We want to find the biaxial strain in the (001) plane at which Sr2TiNbO6 (P4/mmm) has a maximum zone-centre phonon frequency without LO shift of 866.24 cm⁻¹, give or take 10.00 cm⁻¹. To get there, we run r2SCAN in the unnamed plane-wave code. We can only run it at -3, -1.5, 0, +1.5 and +3 %, so those are the settings to pick from.

The first run, at 0 %, gives 739.69 cm⁻¹. That's too low, and from one run we can't tell which way to go, so we try +3 %. It gives 642.37 cm⁻¹. If you draw a straight line through the last two points, it reaches the target near -3.9 %. So we go to -3 %, the closest available, and get 863.06 cm⁻¹. That's within the tolerance of the target, so we can stop here.